PbZrO3 (Amm2): biaxial strain in the (001) plane required for a target density

The biaxial strain in the (001) plane is sought at which PbZrO3 (Amm2) has a density of 7.94 g/cm³, within 0.01 g/cm³, using calculations with PET-MAD-S 1.6 in UPET 0.3.1. No settings other than -1, 0, +1 and +2 % were accessible to the calculations.

At 0 %, the first run yields 7.86 g/cm³.

The value so far is too low. Since stretching a crystal usually lowers its density, the next setting is -1 %, which gives 7.94 g/cm³.

The result meets the target of 7.94 g/cm³ within the tolerance, so the search stops here.